Among 13 crystals of space group R3m that contain selenium, the aim is to find one with an elastic constant C11 of 82.5 GPa, within 2.0 GPa, calculating one candidate at a time with SevenNet-0 in SevenNet.

The table below lists the mean nearest-neighbour distance of each candidate, taken from earlier calculations.

```
candidate   mean nearest-neighbour distance (Å)
MgInAsSe                                  2.625
LiAlSe2                                   2.375
Zn2Cd2SeS3                                2.459
LiGaSe2                                   2.405
AlAgSeO                                   2.357
CdPbSeS                                   2.869
GaAuTeSe                                  2.543
AlAuTeSe                                  2.520
Na2Li2TeSe                                2.856
InAuTeSe                                  2.669
Cd5Te4Se                                  2.814
BaPbSeS                                   3.131
ZnCuSe2                                   2.427
```

Within crystals of space group R3m that contain selenium, earlier results show that the elastic constant C11 is mostly lower where the mean nearest-neighbour distance is larger. This tendency guides the selection.

Starting with Na2Li2TeSe, the calculation gives 32.1 GPa. With the value too low, Zn2Cd2SeS3 follows, having a smaller mean nearest-neighbour distance of 2.459 Å. It gives 87.5 GPa. According to a linear estimate from the last two results, the target lies at a mean nearest-neighbour distance of about 2.495 Å. Among those left, AlAuTeSe is nearest (2.520 Å) and gives 81.5 GPa. With this result inside the tolerance, the search among crystals ends after three runs.